Among 11 crystals that contain molybdenum, we look for one whose shear modulus is 175.6 GPa, allowing 4.0 GPa. Each candidate's shear modulus is calculated in turn using PET-MAD-S 1.6 in UPET 0.3.1. For reference, the table lists the formation energy of each candidate, taken from earlier calculations.

```
candidate  structure  formation energy (eV/atom)
WMoN2           C2/m                     −0.4080
NbRuMoC        P-6m2                     −0.2012
WMo6            C2/m                      0.0009
MoGeC2           R3m                      0.5339
ZrHfMo2N4       P2/m                     −1.0700
NbMo3N4        P-3m1                     −0.6728
VMoSi3Ge        Amm2                     −0.3096
TaMo5N6         C2/m                     −0.6208
ScNbMo2         P2/m                      0.0792
HfTaW2Mo2       Imm2                     −0.0870
NbW2Mo            Pm                     −0.0359
```

Among crystals that contain molybdenum, a higher formation energy has mostly gone together with a lower shear modulus in earlier results. This trend, which we apply only within crystals that contain molybdenum, guides our choice.

MoGeC2 is calculated first, and its shear modulus is 86.3 GPa. As this falls short, the next choice is VMoSi3Ge, whose formation energy of −0.3096 eV/atom is lower, and its result is 157.7 GPa. The linear estimate from the last two results is a formation energy of roughly −0.5211 eV/atom. Among those left, TaMo5N6, at −0.6208 eV/atom, is nearest, and its calculation gives 157.8 GPa. The value is too low. A lower formation energy should help, so we take NbMo3N4, whose formation energy is −0.6728 eV/atom, and obtain 176.6 GPa. We have therefore found the crystal in question and can stop here.